**Searching among crystals that contain oxygen for a chosen elastic constant C44**

This study searches among 12 crystals that contain oxygen for one with an elastic constant C44 of 60.8 GPa, to within 4.0 GPa, calculating candidates one by one with PBEsol in VASP 6.6.1.

The table below gives the formation energy of each candidate, taken from earlier calculations.

| candidate | structure | formation energy (eV/atom) |
|---|---|---|
| CaTiO3 | cubic perovskite | -3.216 |
| YInO3 | R32 | -2.627 |
| CaWO3 | cubic perovskite | -2.375 |
| BaNaZr2O6 | P4/mmm | -2.927 |
| MgZrB2O6 | R-3 | -2.894 |
| HfGeO4 | P-42_1m | -2.632 |
| LaScAl2O6 | P-3m1 | -3.200 |
| Mg3SnO | Pm-3m | -1.115 |
| K2NbBiO6 | Fm-3m | -1.914 |
| ScInCdO4 | R3m | -2.135 |
| Ce2TiO6 | P-3m1 | -3.279 |
| Sr3SnO | Pm-3m | -1.589 |

In earlier results for crystals that contain oxygen, candidates with a higher formation energy have mostly had a lower elastic constant C44. This is used here to narrow the choice.

Starting with CaWO3, we obtain 15.7 GPa. As the result falls short of the target, we turn to a crystal with a lower formation energy, namely Ce2TiO6 (-3.279 eV/atom), which yields 116.4 GPa. A straight line through the last two results puts the target at a formation energy of about -2.780 eV/atom. Of the candidates left, MgZrB2O6 (-2.894 eV/atom) comes nearest, and it gave 67.4 GPa. The result lies above the target, so the next choice is HfGeO4, with a higher formation energy of -2.632 eV/atom. This gives 117.1 GPa. The result for HfGeO4 moved away from the target, contrary to the rule of thumb, so the formation energy is evidently not all that counts. The search continues. Since the last result is too high, YInO3 is chosen next for its higher formation energy of -2.627 eV/atom. The calculation gives 60.3 GPa. Its result matches the target of 60.8 GPa within the tolerance, so the search stops after five runs with this crystal.